Aim: find the biaxial strain in the (001) plane at which the mean nearest-neighbour distance of KMgSb (P4/nmm) reaches 3.08 Å, within 0.01 Å. Calculations with LDA in SIESTA 5.4.2 answer this. The available settings are -4.5, -3, -1.5 and 0 %. No other setting can be run.

Run 1 is at 0 %. It gives 3.10 Å. The value is too high. We know that stretching a crystal usually moves its atoms apart. So we move to -3 %. The result is 3.06 Å. A linear estimate from the last two runs gives about -1.5 %. The run is made at -1.5 %, the nearest setting. Result: 3.08 Å. This is close enough. The search stops.